Calculations with r2SCAN in the unnamed plane-wave code are used to locate the share of Mg replaced by Zn at which Mg4SiSnO8 (F-43m) has a static permittivity of 10.5, within 0.3. Calculations are available only at 0, 25, 50, 75 and 100 %.

A first calculation at 100 % yields 14.3.

A value that is too high at the extreme setting of the range leaves only one direction open. The search continued with 50 % and obtained 12.0.

A straight line through the previous two results crosses the target at about 17 %. Taking the nearest available setting, 25 %, yields 10.6.

This result, 10.6 at 25 %, meets the target of 10.5, so the search ends after three runs.